Finding a target formation energy among crystals that contain copper

Among 9 crystals that contain copper, which one has a formation energy of -0.1249 eV/atom (within 0.0200 eV/atom)? We compute candidates singly with MACE-MPA-0 in MACE 0.3.16. From earlier calculations we already know the mean nearest-neighbour distance of every candidate. The table collects these values.

```json
[
  {"candidate": "Cu2Ag10Sn3Sb (Pm)", "mean nearest-neighbour distance (Å)": 2.90},
  {"candidate": "GaCuTe2 (R-3m)", "mean nearest-neighbour distance (Å)": 2.81},
  {"candidate": "Ti2AlCu (P4/mmm)", "mean nearest-neighbour distance (Å)": 2.74},
  {"candidate": "Zn6CuO7 (R3m)", "mean nearest-neighbour distance (Å)": 2.00},
  {"candidate": "GaCuPt (half-Heusler)", "mean nearest-neighbour distance (Å)": 2.50},
  {"candidate": "InCu2 (I4/mmm)", "mean nearest-neighbour distance (Å)": 2.64},
  {"candidate": "Cu2AsCl (P3m1)", "mean nearest-neighbour distance (Å)": 2.32},
  {"candidate": "Al3NiCuRh (Amm2)", "mean nearest-neighbour distance (Å)": 2.47},
  {"candidate": "Cs3Zr3Cu2AuN6 (C222)", "mean nearest-neighbour distance (Å)": 2.32}
]
```

For crystals that contain copper, earlier results link a larger mean nearest-neighbour distance mostly to a higher formation energy. We pick candidates with this in mind.

A first calculation for Cu2Ag10Sn3Sb yields 0.0220 eV/atom. That is too high, so we take a crystal with a smaller mean nearest-neighbour distance: GaCuTe2, with 2.81 Å. It gives -0.1259 eV/atom. That matches the target -0.1249 eV/atom within the tolerance, and the search stops at this crystal after two runs.